### Picking a crystal from crystals of space group I-42d by its refractive index

In this example we had 16 crystals of space group I-42d and wanted to find one with a refractive index of 2.473, within 0.030. We calculated the refractive index with r2SCAN in the unnamed code, one candidate at a time.

Before starting, we collected the band gap of every candidate from earlier calculations, as shown in the following table.

```
candidate  band gap (eV)
LiAlTe2            2.783
ScCuS2             1.287
AlAgSe2            1.786
Al2GeSe            1.549
LiInS2             2.706
CuBS2              1.952
AgGaS2             1.568
LiGaS2             3.626
Si2GeN4            3.909
Zn2SeS             2.240
NaGaS2             3.280
NaAlS2             4.356
Hf2GeN4            2.111
LiYS2              3.323
GeSe2              1.988
AgPN2              2.362
```

Our choice was guided by earlier results for crystals of space group I-42d. In those, a larger band gap had mostly come with a lower refractive index. Our first calculation was for Al2GeSe, which gave 3.036. We were above the target. Following the rule of thumb, we tried NaGaS2, whose band gap of 3.280 eV is larger. The result was 2.067. A straight line through the last two results put the target at a band gap of about 2.555 eV. Of the candidates left, LiInS2 came nearest (2.706 eV), and it gave 2.148. Since the value was too low, the next candidate needed a smaller band gap. We took AgGaS2 (1.568 eV), which gave 2.498. Since this matched the target of 2.473 closely enough, we had found the crystal we wanted.